This section identifies which of 11 crystals that contain ruthenium reaches a Debye temperature of 407 K to within 5 K. Each candidate is calculated in turn with r2SCAN in VASP 6.6.1.

For each candidate, the mean nearest-neighbour distance from earlier calculations is given below.

| candidate | structure | mean nearest-neighbour distance (Å) |
|---|---|---|
| BaRuO3 | cubic perovskite | 2.180 |
| RuGe2 | I4/mcm | 2.548 |
| IrRuO4 | I4_1md | 1.953 |
| AlRu | CsCl type | 2.585 |
| RuSn2 | I4/mcm | 2.788 |
| MnRu2Sn | Heusler | 2.686 |
| TiAlRu2 | Heusler | 2.623 |
| RuWO4 | P-42_1m | 1.934 |
| VRu3 | Cu3Au type | 2.673 |
| NiRu | P4/mmm | 2.570 |
| Al4Co2AgRu | I4/mmm | 2.479 |

For crystals that contain ruthenium, earlier results indicate that the Debye temperature is mostly lower where the mean nearest-neighbour distance is larger. This trend guides the search.

The calculation begins with NiRu and yields 487 K.

Since the result exceeds the target, the next candidate has a larger mean nearest-neighbour distance. This is RuSn2 (2.788 Å), which gives 329 K.

A straight line through the two most recent results meets the target at a mean nearest-neighbour distance near 2.680 Å. The nearest remaining candidate, MnRu2Sn with 2.686 Å, gives 423 K.

No untried candidate has a mean nearest-neighbour distance in the interval from 2.686 Å to 2.788 Å, which is where the results and the search rule locate the wanted crystal. The search therefore stops here. The nearest result was that of MnRu2Sn, 423 K.